**The Debye temperature of crystals of three elements and a search for a target value**

We look for a Debye temperature of 235 K, within 20 K, among 15 crystals of three elements. The Debye temperature is calculated with MACE-MPA-0 in MACE, one candidate at a time. Earlier calculations give the volume per atom of each candidate. Here they are.

| candidate | structure | volume per atom (Å³) |
|---|---|---|
| BaSrPt10 | P6/mmm | 19.6 |
| WMoC | Pna2_1 | 12.6 |
| CoIrSi2 | P2_1 | 12.1 |
| AlGa5N6 | P31m | 11.5 |
| GaFe3N | Pm-3m | 10.6 |
| AlGa2As3 | P3m1 | 23.5 |
| TlSbS3 | Pnma | 25.4 |
| TiRu2Ge | P4/mmm | 14.1 |
| ZnNi2Pt3 | C2/m | 13.7 |
| Ge3PbO8 | C2/m | 10.9 |
| ZrAl2O5 | Cmcm | 11.6 |
| Y2Si2O7 | P2_1/m | 13.3 |
| VMnC2 | P-6m2 | 8.7 |
| Mg3TeSe2 | Cmc2_1 | 29.3 |
| HgAs2O6 | P-31m | 12.1 |

Earlier results for crystals of three elements link the two properties the opposite way: a larger volume per atom mostly comes with a lower Debye temperature. This holds for crystals of three elements, and we use it to guide the choice.

We start with ZnNi2Pt3. The result is 304 K.

This is too high, so we go to a crystal with a larger volume per atom. That is TiRu2Ge, with 14.1 Å³. Its result is 466 K.

TiRu2Ge moved us away from the target. The volume per atom alone does not decide the result. The search continues. We are above the target. So we look for a larger volume per atom. AlGa2As3, at 23.5 Å³, gives 315 K.

From the last two results, a straight line points to a volume per atom of roughly 28.5 Å³. We take Mg3TeSe2, with 29.3 Å³, as the closest. It gives 236 K.

So the search ends here, after four runs. This is the crystal we wanted.